One of 12 crystals of four elements with a transverse speed of sound of 1.5 km/s, within a tolerance of 0.1 km/s, is sought. The candidates are calculated in turn with MACE-MPA-0+D3(BJ), using MACE 0.3.16. The volume per atom of each candidate is known from earlier calculations and is listed in the table below.

```
candidate	structure	volume per atom (Å³)
Be2SiGeAs4	I-4	19.1
Al3Ga3SbAs5	Cm	23.7
La2YCu3O6	C2/m	17.2
Lu2GaInSe6	P-6m2	26.3
AlGaIn3N5	R3m	13.7
HfSiGe2O8	Cmmm	9.8
AlGaCu2O4	P-3m1	10.6
MgSiAs2O8	Amm2	11.5
GaIn3Cu4O8	C2/m	13.3
Y2ScInN4	R3m	13.2
LiGa2AgSe4	I-4	23.7
Ga4SbAsP2	P-42m	22.8
```

For crystals of four elements, a larger volume per atom has mostly been found to go with a lower transverse speed of sound in earlier results, and the choice of the next candidate is guided accordingly. The calculation is first performed for MgSiAs2O8, yielding a transverse speed of sound of 3.1 km/s. A crystal with a larger volume per atom is needed because the last value is too high. The choice falls on Ga4SbAsP2 (volume per atom 22.8 Å³), which gives 2.8 km/s. The value is too high. The next candidate is therefore Lu2GaInSe6, whose volume per atom is larger, at 26.3 Å³, and for which 1.4 km/s is obtained. The target of 1.5 km/s is met within the tolerance, and the search among the crystals ends here.